Target: a lattice parameter c of 9.1435 Å for AlGa2P3 (Cm), within 0.0080 Å. To get there, the pressure is changed and each run is calculated in the chgnet package with CHGNet 0.3.0. Runs can be done only at 0, 1, 2, 3 and 4 GPa.

First run at 0 GPa: 9.2673 Å.

So far the value is too high. Known from physics: pressure usually shortens the lattice parameters. Next run uses 1 GPa and gives 9.2234 Å.

On a linear estimate the target lies at about 2.8 GPa. The closest setting that can be run is 3 GPa: 9.1425 Å.

Target reached, and the search ends after three runs.